**Selection from crystals that contain gallium by maximum zone-centre phonon frequency without LO shift**

Calculations with PBE in the unnamed code were used to find, among 9 crystals that contain gallium, one whose maximum zone-centre phonon frequency without LO shift is 445.47 cm⁻¹, within 20.00 cm⁻¹. One candidate was calculated at a time. From earlier calculations, the following values of mean nearest-neighbour distance are available for the candidates:

| candidate | structure | mean nearest-neighbour distance (Å) |
|---|---|---|
| YGaIn2N4 | Cm | 2.0876 |
| Ga5InP6 | Cm | 2.3932 |
| Ga2S3 | R-3c | 2.4152 |
| GaAs | wurtzite | 2.4846 |
| Sc2Ga3InN6 | Cm | 2.0369 |
| ScGaSi2O7 | C2 | 1.7127 |
| La2AlGa3Ni2 | Cmmm | 2.6457 |
| Ga4SbAsP2 | Amm2 | 2.4491 |
| LiGaO2 | P6_3/mmc | 1.8339 |

For crystals that contain gallium, a larger mean nearest-neighbour distance has been found in earlier results to go mostly with a lower maximum zone-centre phonon frequency without LO shift. The choice was guided by this.

1. The search was started with GaAs, which gave 253.04 cm⁻¹.
2. Too low, so the search moved to a smaller mean nearest-neighbour distance, choosing Ga5InP6 at 2.3932 Å. It gave 365.75 cm⁻¹.
3. Too low a result was obtained, and the next candidate, YGaIn2N4, was picked for its smaller mean nearest-neighbour distance of 2.0876 Å. Its result is 604.71 cm⁻¹.

The search has been stopped without a match. From the results so far and the rule that guided the search, the wanted crystal should have a mean nearest-neighbour distance between 2.0876 Å and 2.3932 Å, but none of the untried candidates falls in that range. The closest result was that of Ga5InP6, with 365.75 cm⁻¹.